### Adjusting the shear strain between [0001] and [1-100] to reach a set band gap in Si7SnC8 (P3m1)

We sought the shear strain between [0001] and [1-100] at which the band gap of Si7SnC8 (P3m1) reaches 1.885 eV to within 0.007 eV, using GFN1-xTB calculations in tblite. Runs are available at 0, +1.5, +3 and +4.5 % and at no other settings.

The first calculation, at 0 %, gave 2.028 eV. An extreme setting was used for the first run, and its value exceeded the target. The remaining candidates therefore all lay to one side of it. Moving to +1.5 % gave 1.984 eV. A linear estimate based on the last two runs places the target near +4.9 %. We therefore calculated at +4.5 %, the closest available setting, and obtained 1.886 eV. With this value inside the tolerance, the search was concluded.